At which strain along [100] under uniaxial stress does the band gap of AlInCu2O4 (C2/m) reach 1.27 eV, within 0.01 eV? We answer this with calculations using r2SCAN+D3(BJ) in VASP 6.6.1. Structure relaxation was done separately, with PBEsol. The runs are limited to -1, -0.5, 0, +0.5 and +1 %.

We start at 0 %. The result is 1.32 eV. The value is too high. To find the direction, we try −0.5 %. This gives 1.35 eV.

A linear estimate from the last two runs points to about +0.83 %. We take the nearest setting, +1 %. The result is 1.27 eV. This result matches 1.27 eV within the tolerance. So the search is complete.

The next table collects the runs described so far. They are listed in the order they were made.

```
strain (%)	band gap (eV)
0	1.32
-0.5	1.35
1	1.27
```